### Finding the biaxial strain in the (0001) plane at which GaIn2P3 (P3m1) reaches a set minimum direct gap

This search looks for the biaxial strain in the (0001) plane that gives GaIn2P3 (P3m1) a minimum direct gap of 0.47 eV, within 0.01 eV. All runs use PBE in Quantum ESPRESSO 7.5. The available settings are -1, 0, +1 and +2 %. No others can be run.

The search starts at +2 %, which gives 0.35 eV. An extreme setting was used for the first run. The value it gave was too low. The search can only move one way from there. +1 % came next. It gave 0.38 eV. The change was in the right direction. A further step to 0 % gives 0.42 eV. A straight line through the last two runs reaches the target at about -1.3 %. The nearest available setting is -1 %. It gives 0.47 eV. The target was 0.47 eV. This result is within the tolerance. No further runs are needed.